The question addressed here was at which pressure the minimum direct gap of SnSiO4 (C2) would equal 2.89 eV to within 0.03 eV. It was answered with LDA calculations in VASP 6.6.1. The grid of settings comprised 0, 1.5, 3 and 6 GPa only.

At 0 GPa, the initial calculation yielded 2.99 eV. A value that was too high came from the first run, which used an extreme setting. The remaining settings all lay on one side, so 1.5 GPa was taken next, with a result of 2.91 eV. This was within the tolerance, and the search ended.